W2MoTe2Se3S (single layer): biaxial strain in its plane needed for a given minimum direct gap

Target: a minimum direct gap of 1.28 eV (within 0.01 eV) for W2MoTe2Se3S (single layer). The biaxial strain in its plane is varied and each setting is calculated with PBE in GPAW 26.7.0 with local orbitals. The answer is limited to the computed settings, which are -1.5, -0.75, 0, +0.75 and +1.5 %.

At 0 %, the starting point, the result is 1.36 eV. Above target, direction unknown: a run at -1.5 % gives 1.45 eV. A straight line through the last two runs reaches the target at about +1.33 %. The nearest available setting, +1.5 %, gives 1.22 eV. Drawing a straight line through the last two runs puts the target near +0.72 %. The closest available setting is +0.75 %, which gives 1.28 eV. The result meets the target of 1.28 eV within the tolerance. The search is complete.